**Setting the volume per atom of InSe (C2/m) through adjustment of the biaxial strain in the (001) plane**

The question addressed here is which biaxial strain in the (001) plane gives InSe (C2/m) a volume per atom of 26.008 Å³, to within 0.005 Å³. Runs are carried out with PBE+D3(BJ) in VASP 6.6.1. It should be borne in mind that the workflow permits runs at -1.5, -1, -0.5 and 0 % alone.

The search begins at 0 %, where the value is 25.910 Å³. The first run was made at one end of the range of settings, and its value came out too low. Only settings on one side of it therefore remain, so −0.5 % was run next, giving 25.928 Å³. The last step went the right way but not far enough, so the next run is at −1 %, further on. It gives 25.975 Å³. A straight line through the last two runs reaches the target at about −1.35 %. The nearest available setting is −1.5 %, which gives 26.005 Å³. That lies within tolerance of the target of 26.008 Å³, and the search stops after four runs.